Which of 12 crystals of three elements has a minimum optical phonon frequency of 45.6 cm⁻¹, within 5.0 cm⁻¹? Candidates are calculated one at a time with PBE using VASP. Earlier calculations give the volume per atom for every candidate. They are listed here.

| candidate | structure | volume per atom (Å³) |
|---|---|---|
| RbTl2Bi | Heusler | 35.88 |
| AlCuS2 | I-42d | 18.79 |
| ScAuTe2 | R3m | 34.28 |
| TiGeO4 | Pnc2 | 10.03 |
| Cs2BrCl | P4/mmm | 39.75 |
| HfTi2C3 | I4/mmm | 11.07 |
| KInBr2 | P-3m1 | 38.00 |
| CdHg2Te3 | C2 | 34.12 |
| BaAg2Se2 | I4/mmm | 25.39 |
| HfSiO4 | P2_1/m | 10.97 |
| MgZnTe2 | Pmc2_1 | 32.01 |
| PtIrSi2 | Pmc2_1 | 14.92 |

Among crystals of three elements, a larger volume per atom usually goes with a lower minimum optical phonon frequency. The search uses this to pick the next candidate.

The first candidate is CdHg2Te3. Its minimum optical phonon frequency comes out as 16.2 cm⁻¹.

This is too low. So a crystal with a smaller volume per atom is next: MgZnTe2, with 32.01 Å³. It gives 37.3 cm⁻¹.

The value falls short of the target. The search moves to a smaller volume per atom. BaAg2Se2 has 25.39 Å³ and gives 46.1 cm⁻¹.

This crystal is the one that was searched for.